A search among crystals that contain lithium for a given minimum direct gap: progress report

Using HSE06 in VASP, we calculate the minimum direct gap of 12 crystals that contain lithium one at a time until we find one at 1.57 eV, within 0.20 eV. The crystal structures were relaxed beforehand with PBEsol, a different method from the one used for these values.

The candidates and their known mean atomic mass are listed in the table.

| candidate | structure | mean atomic mass (u) |
|---|---|---|
| K2Li8TaNbO10 | P1 | 26 |
| CsLiTaNbO6 | R3m | 51 |
| LiAuI2 | R3m | 114 |
| Li2TiO3 | C2/c | 18 |
| Li4ZrTiSi2O10 | P4mm | 21 |
| K2Li8NbSbO10 | P1 | 23 |
| Li2PbO3 | C2/c | 45 |
| Li3ICl2 | I4/mmm | 36 |
| Li4GeO4 | Cmcm | 18 |
| BaCaLi2As2 | P-3m1 | 57 |
| CsLiSnN2 | P-4m2 | 57 |
| LiGaSi | half-Heusler | 35 |

Within crystals that contain lithium, earlier results link a higher mean atomic mass to a smaller minimum direct gap in most cases. This relation shapes the choice of candidates.

We started with CsLiSnN2, which gives 1.85 eV. Since the value is too high, we picked LiAuI2, which has a higher mean atomic mass of 114 u. The result is 1.67 eV. With this value inside the tolerance, the search is complete and this crystal is the answer.